A net spin moment per atom of 0.449 μB, within 0.060 μB, is the target. The 9 candidates are crystals of three elements, and each is calculated individually with SCAN in VASP 6.6.1. Before these calculations, all structures were relaxed with PBE.

Earlier calculations provide the density of states near the Fermi level of the candidates. The following table summarises them.

```
candidate,structure,DOS within 0.2 eV of the Fermi level (states/eV per atom)
Hf3MoSi4,Pm,0.37
Mn2CoNi,Pmm2,1.09
Al2CoCu,P4/mmm,0.28
CdCoO2,P4/mmm,0.10
FePtIr6,P4/mmm,1.04
CrWN2,P-6m2,0.62
Fe2Co3Ni3,P4mm,0.64
AlCo2Ag,P-6m2,0.52
MnAl2W,P4/mmm,0.42
```

Earlier results for crystals of three elements point to a relation between density of states near the Fermi level and net spin moment per atom. A higher density of states near the Fermi level mostly comes with a larger net spin moment per atom. The search is guided by this relation. The first candidate, Hf3MoSi4, gives 0.098 μB. Being below the target, this calls for a candidate with a higher density of states near the Fermi level. CrWN2, at 0.62 states/eV per atom, gives 0.458 μB. The target was 0.449 μB, and this result lies within the tolerance. This crystal is therefore the one that was sought.